# GaInS2 (P-6m2): search over strain along [1-100] under uniaxial stress for a target volume per atom

Target for GaInS2 (P-6m2): a volume per atom of 23.780 Å³, within 0.010 Å³. I change the strain along [1-100] under uniaxial stress and calculate each setting with PBE+D3(BJ) in GPAW 26.7.0. My runs have to be done at one of -2.25, -1.5, -0.75 and 0 %.

Starting at 0 %, I get 23.876 Å³.

So far the result is too high. I know that stretching a crystal usually gives it more volume, so the next setting to try was −0.75 %. It gave 23.785 Å³. This is within tolerance, so the search ends after two runs.